Searching among crystals that contain selenium for a particular minimum direct gap

The task: find among 11 crystals that contain selenium one whose minimum direct gap is 2.42 eV, within 0.07 eV. I worked through the candidates one at a time with LAK in VASP. The structures themselves come from an earlier relaxation with PBE. The mean atomic mass is already known for all candidates, as listed here:

```
candidate             mean atomic mass (u)
Sn3Pb4Se2S5 (R3m)                      107
Pb5Te3SeS (I4mm)                       153
ZnCdTeSe (P3m1)                         96
MgZn2Se3 (P3m1)                         65
Cd2TeSe (R3m)                          108
ZnPb2SeS2 (P3m1)                       104
Cd4Se3S (Pm-3m)                         90
MgZnSe2 (P3m1)                          62
Ge3SnSe2S2 (Imm2)                       70
Zn3CdSe2S2 (Cmm2)                       66
GaAgSeS (I2_12_12_1)                    72
```

To pick the next candidate, I leaned on a pattern seen in earlier results for crystals that contain selenium: where the mean atomic mass is higher, the minimum direct gap is mostly smaller.

I started with Cd2TeSe, which gives 0.79 eV. Since the value is too low, I chose MgZnSe2, with a mean atomic mass of 62 u, which is lower. The result is 2.51 eV. A linear estimate points to a mean atomic mass of roughly 64 u. Among the remaining crystals, MgZn2Se3 is closest at 65 u, and its result is 2.41 eV. That meets the target of 2.42 eV, so this crystal is the one.